The question is which of 14 sheets that contain sulfur has a minimum direct gap of 0.787 eV, within 0.060 eV. The minimum direct gap is calculated with rev-vdW-DF2 in VASP 6.6.1, one candidate at a time.

Here are the mean nearest-neighbour distances of the candidates, taken from calculations done before:

```
candidate                           form  mean nearest-neighbour distance (Å)
Mo2Te3S                         2 layers                                2.570
GaS         turned 180°, S over a hollow                                2.348
In2SeS                      single layer                                2.575
Bi2S3             turned 180°, S over Bi                                2.790
HfS2                            3 layers                                2.543
Pb4Te2SeS                   single layer                                2.939
GeSn2Se3S3                      2 layers                                2.569
Sb4Te2Se3S                      2 layers                                2.875
PbSnS2                          2 layers                                2.661
SrBiS2F                     single layer                                2.563
W2SeS3                          4 layers                                2.435
W3TeSe2S3                       2 layers                                2.485
HfSn2S6                         2 layers                                2.568
PtSn2S6                     single layer                                2.477
```

Among sheets that contain sulfur, a larger mean nearest-neighbour distance has mostly gone together with a smaller minimum direct gap in earlier results, and we can use that to pick candidates.

The calculation for In2SeS, the first candidate, gives 1.715 eV.

We are above the target, so I chose Sb4Te2Se3S, which has a larger mean nearest-neighbour distance (2.875 Å). The calculation gives 0.390 eV.

Drawing a straight line through the last two points, the target sits near a mean nearest-neighbour distance of 2.785 Å. The closest remaining crystal is Bi2S3, at 2.790 Å, which gives 0.782 eV.

So this crystal is the one, found after three runs.